Which of 10 crystals of three elements reaches a maximum zone-centre phonon frequency without LO shift of 236 cm⁻¹? A deviation of up to 2 cm⁻¹ is accepted. The candidates are calculated one after the other, using EAM in LAMMPS 22 Jul 2025.

Earlier calculations give the volume per atom for every candidate. The table lists them.

```
candidate         volume per atom (Å³)
Fe2Ni5Pd (Pmmm)                  11.66
Ni3Pd2Pt3 (P4mm)                 13.40
CoCu2Ag (P4/mmm)                 13.39
TiAlAg (P3m1)                    17.40
FeNiPt2 (P2/m)                   12.65
Fe6CoPt (P4/mmm)                 11.50
FePd2Pt (Pmmm)                   13.84
Fe2NiPt (Pmmm)                   11.83
Fe2CoAu (Pmmm)                   12.80
FeCo2Pt (P4/mmm)                 11.87
```

Earlier results for crystals of three elements show a trend. Those with a larger volume per atom mostly have a lower maximum zone-centre phonon frequency without LO shift. This guides the choice of candidates.

1. Run 1: Fe2CoAu. Result: 244 cm⁻¹.
2. Since the value is too high, CoCu2Ag follows. Its volume per atom of 13.39 Å³ is larger. The calculation gives 255 cm⁻¹.
3. Against expectation, CoCu2Ag moved the result away from the target. The volume per atom does not explain everything. Since the value is too high, FePd2Pt follows. Its volume per atom of 13.84 Å³ is larger. The calculation gives 235 cm⁻¹.

This crystal matches the target of 236 cm⁻¹. The search is complete after three runs.